For GeSnS3 (single layer), the biaxial strain in its plane was sought at which the calculated ionisation energy equals 6.050 eV within 0.006 eV. All runs used SCAN in VASP. For every crystal, the structure entering these calculations had first been relaxed with r2SCAN. Runs are restricted to 0, +1, +2 and +3 %.

The first run, at 0 %, gives 6.012 eV. The first run was made at one end of the available range, and its result was too low. Only settings on one side of it therefore remain, and the next run uses +2 %, which gives 6.091 eV.

From a straight line through the two most recent results, the target should be met at roughly +1.0 %. At +1 %, the nearest available setting, the result is 6.052 eV. With this value inside the tolerance, the search is complete.